Finding the strain along [100] under uniaxial stress that gives Pr2CuO4 (I4/mmm) the wanted mean nearest-neighbour distance

I looked for the strain along [100] under uniaxial stress that brings the mean nearest-neighbour distance of Pr2CuO4 (I4/mmm) to 2.1506 Å, within 0.0010 Å, using PBEsol in VASP. Only -3, -2, -1 and 0 % are available as settings for the runs, so intermediate values can't be checked directly.

The first setting tried is 0 %, which gives 2.1578 Å. The current value is too high, and stretching a crystal usually moves its atoms apart. That makes -2 % the sensible next step. It gave 2.1413 Å.

Going by a straight line through the previous two points, the target should be near -0.9 %. At -1 %, the nearest setting on offer, the result is 2.1507 Å. This one is inside the tolerance, which ends the search.

Here is the complete set of runs in the order they were made:

| strain (%) | mean nearest-neighbour distance (Å) |
|---|---|
| 0 | 2.1578 |
| -2 | 2.1413 |
| -1 | 2.1507 |